**Matching a wanted formation energy within crystals that contain indium**

Among 15 crystals that contain indium, I looked for one with a formation energy of −1.37 eV/atom, within 0.04 eV/atom. I calculated the formation energy with r2SCAN in VASP, one candidate at a time. The table below lists the volume per atom of each candidate, taken from earlier calculations.

```
candidate             volume per atom (Å³)
In3Cu5O4 (C2)                         16.6
YInN2 (P4/mmm)                        13.8
AlGaInBiSb4 (Ama2)                    34.2
InTlBi2 (P3m1)                        40.0
In2SbAs (Cm)                          31.8
YAl2InAs4 (P4/mmm)                    21.5
Al3Ga2In5Sb6As4 (Pm)                  29.4
InAg4Sn2Sb (I4/mmm)                   23.6
Al5Ga2In3As10 (Pm)                    24.4
Al2Ga2InSb5 (R3m)                     30.4
MgScInC (P-6m2)                       18.8
AlGaIn4Sb2P4 (Cm)                     26.6
Sc4AlIn2N7 (I4mm)                     11.5
GaIn4Sb3As2 (Cm)                      31.2
InSb (NiAs type)                      28.6
```

The choice of candidates follows earlier results for crystals that contain indium: there, those whose volume per atom is larger mostly have a formation energy that is higher as well. The first candidate was AlGaInBiSb4. Its formation energy came out as −0.05 eV/atom. To bring the value down, I turned to a crystal with a smaller volume per atom. That was Sc4AlIn2N7, at 11.5 Å³, which gave −1.37 eV/atom. With this result within the tolerance, the search is over after two runs, and this is the crystal I was after.